# A target ionisation energy among sheets that contain copper

Which of 10 sheets that contain copper has an ionisation energy of 5.168 eV, within 0.070 eV? Calculations with HSE06 in VASP 6.6.1, one candidate at a time, can find out. These values rest on structures that had already been relaxed with a different method, PBE+D3(BJ). Previous calculations supply the band gap for all of the candidates, collected here.

```
candidate,form,band gap (eV)
CuAuO4F2,2 layers,2.0
LiHf2CuSe5,single layer,1.2
GaCuBr4,2 layers,1.6
CuTe2Cl,2 layers,1.4
AlCuI4,3 layers,1.5
CuI,single layer,3.3
InCuTe2,3 layers,1.1
CuCl,4 layers,3.8
Al2Cu2Bi2S3Cl8,2 layers,2.3
Cu2WS4,3 layers,2.4
```

Guided by earlier results for sheets that contain copper, the search relies on the finding that those with a larger band gap mostly show a higher ionisation energy.

Starting with InCuTe2, the calculation gives 4.840 eV.

Below the target, then. Next in line is CuTe2Cl, chosen for its larger band gap of 1.4 eV, and it gives 5.819 eV.

A straight line through the last two results puts the target at a band gap of about 1.2 eV. Of the candidates left, LiHf2CuSe5 comes nearest (1.2 eV), and it gives 5.174 eV.

This is the crystal the search was looking for, found after three runs.